Question: which of 12 crystals that contain manganese has a formation energy of -2.639 eV/atom, within 0.100 eV/atom? The formation energy is calculated for one candidate at a time with PBEsol in VASP.

Earlier calculations give the following mean nearest-neighbour distance for the candidates.

| candidate | structure | mean nearest-neighbour distance (Å) |
|---|---|---|
| TiMnO3 | Imma | 1.966 |
| MnAl2 | fluorite | 2.531 |
| MnP4 | P-1 | 2.198 |
| Li2MnF6 | P-3m1 | 1.854 |
| MnCuSO | Cm | 2.030 |
| MnSe2 | Pa-3 | 2.399 |
| MnAu | CsCl type | 2.717 |
| MnFeCo2 | P4/mmm | 2.435 |
| Mn5Co4Pt | P4/mmm | 2.465 |
| Mn3O4 | Fd-3m | 1.987 |
| Mn2FePd | P4/mmm | 2.493 |
| Mn2BiSbSe4I2 | Cm | 2.681 |

Guide for the search: in crystals that contain manganese, earlier results pair a larger mean nearest-neighbour distance mostly with a higher formation energy. First run on Mn5Co4Pt: -0.020 eV/atom. Since the value is above the target, Li2MnF6 follows, with its smaller mean nearest-neighbour distance of 1.854 Å. It gives -2.654 eV/atom. This crystal meets the target within tolerance, found after two runs. End of search.